Finding the thickness of a film with (001) faces at which CaO (rock salt) reaches a target mean nearest-neighbour distance

At what thickness of a film with (001) faces does CaO (rock salt) reach a mean nearest-neighbour distance of 2.3859 Å, within 0.0040 Å? Calculations with PBE in VASP can answer that, as follows. Of all the settings one might want, only 4.8, 9.7, 14.5 and 19.4 Å can actually be computed.

I started at 19.4 Å, which gives 2.3949 Å. At an end of the range, the first value was too high. There is nothing further out to try, so the search steps inward to 14.5 Å, where the value is 2.3859 Å. That falls within the tolerance around the target, which ends the search.